Searching crystals of four elements for a chosen band gap

Among 15 crystals of four elements, one with a band gap of 2.2 eV, within 0.1 eV, is wanted. The calculations are done with MS2 in VASP, candidate by candidate. The formation energy of each candidate is known from earlier calculations and is listed below.

| candidate | formation energy (eV/atom) |
|---|---|
| Mg3HgTe2Se2 (Pmmm) | -0.7699 |
| K3NaW2O6 (P-3) | -1.7735 |
| Li2TaAsO6 (P4/m) | -2.0916 |
| K2SrTa2O7 (I4/mmm) | -2.8742 |
| ZrHfCN (P4/mmm) | -1.4557 |
| Al2In2PN3 (Pmm2) | -0.4899 |
| TiWCN (R3m) | -0.6701 |
| CdHgSeS (Pmm2) | -0.3614 |
| NaNdMgHg (F-43m) | -0.0802 |
| ZrHfTi2O8 (P422) | -3.4089 |
| Al3SbAsP (Cm) | -0.4923 |
| Ca3Ag3BiP2 (P-6) | -0.6531 |
| AlGa2Sb2As (Imm2) | -0.2254 |
| Na2TaNbO6 (R-3) | -2.6311 |
| Bi4Se4I3Br (Pm) | -0.4957 |

Earlier results for crystals of four elements show that those with a higher formation energy mostly have a smaller band gap. We use this to guide the choice of the next candidate. The first candidate is Al3SbAsP, with a band gap of 1.2 eV. That is too low. Moving to a lower formation energy, we take ZrHfCN, whose formation energy is -1.4557 eV/atom. Its result is 0.0 eV. For ZrHfCN, the value moved away from the target, contrary to the rule of thumb. This shows that the formation energy does not decide everything, and we continue. Since the result is below the target, we look for a lower formation energy. K2SrTa2O7, at -2.8742 eV/atom, gives 2.3 eV. The search ends here, as this crystal matches what we were looking for.